**Screening crystals that contain aluminium by Young's modulus**

I look among 14 crystals that contain aluminium for one with a Young's modulus of 264 GPa within 8 GPa, calculating each candidate in turn with MACE-MPA-0 in MACE. For each candidate, the formation energy is available from earlier calculations:

| candidate | formation energy (eV/atom) |
|---|---|
| Zn2AlNi3 (P4/mmm) | -0.389 |
| Hf4AlCdC2 (P-6m2) | -0.677 |
| TiAl3 (Pmm2) | -0.237 |
| AlGa6As3P4 (R3m) | -0.420 |
| Nb3AlC2 (P6_3/mmc) | -0.576 |
| ScAl3Ga2N6 (Cm) | -1.173 |
| NbAlCoRh (P4mm) | -0.576 |
| Y2ScAlO6 (P4/mmm) | -3.235 |
| Al5Cu (P2/m) | -0.020 |
| Al3Sb3As4P2 (Cm) | -0.128 |
| SrTiAl2O6 (P-3m1) | -2.917 |
| YAlGaBiO6 (R3) | -2.519 |
| Al2FeCo4Mo (R-3m) | -0.263 |
| AlGa2In2Sb5 (Cm) | -0.141 |

I chose candidates with this in mind: among crystals that contain aluminium, earlier results show that the Young's modulus is mostly lower where the formation energy is higher.

I start with Al2FeCo4Mo, whose Young's modulus comes out at 169 GPa. The result is too low. I move to a lower formation energy and try ScAl3Ga2N6 (-1.173 eV/atom), which gives 232 GPa. To bring the value up, I pick YAlGaBiO6, with a lower formation energy (-2.519 eV/atom), and get 181 GPa. Contrary to the rule of thumb, YAlGaBiO6 took the value further from the target. The formation energy clearly does not decide everything, and I go on. To bring the value up, I pick Y2ScAlO6, with a lower formation energy (-3.235 eV/atom), and get 261 GPa. This crystal meets the target of 264 GPa, which ends the search.